Tuning the uniaxial stress of Nb4N3 (I4/mmm) by strain along [110] under uniaxial stress

Goal: a uniaxial stress of −3.552 GPa (within 0.500 GPa) for Nb4N3 (I4/mmm), reached by changing the strain along [110] under uniaxial stress. Calculations were done with PET-OMat-S in UPET 0.3.1. Calculations could be set up at -1.5, -0.75, +0.75 and +1.5 % and at no other settings.

The first run, at +1.5 %, gave 4.084 GPa. Because more stretching needs more tensile stress and the last result was too high, the next setting followed directly: +0.75 %. Its run gave 2.183 GPa. Following a straight line through the last two points, the target should be reached near −1.51 %. We used −1.5 %, the nearest available setting, and obtained −4.553 GPa. The target lay between the results at −1.5 % and +0.75 %, so the next run was at −0.75 %, between the two. It gave −2.265 GPa. Results for −1.5 % and −0.75 %, two neighbouring settings, enclosed the target of −3.552 GPa. Both lay outside the tolerance, so the search stopped without a match. Of the two, −1.5 % was closer with −4.553 GPa, and a linear estimate put the target at about −1.17 %.